This part asks at which share of Ti replaced by Hf the maximum atomic spin moment of Ti3VO8 (Cm) comes to 0.930 μB, with a tolerance of 0.004 μB. To answer this, calculations were run with PBE in VASP. It should be kept in mind that runs are possible only at 0, 33.3, 66.7 and 100 %.

A first run is made at 66.7 %, and it gives 0.952 μB. This is higher than the target. To see which direction helps, a second run is made at 0 %, with a result of 0.901 μB. A straight line through the last two runs reaches the target at about 38 %. The nearest setting available is 33.3 %, which gives 0.928 μB. This is within the tolerance of the target, so the search ends here.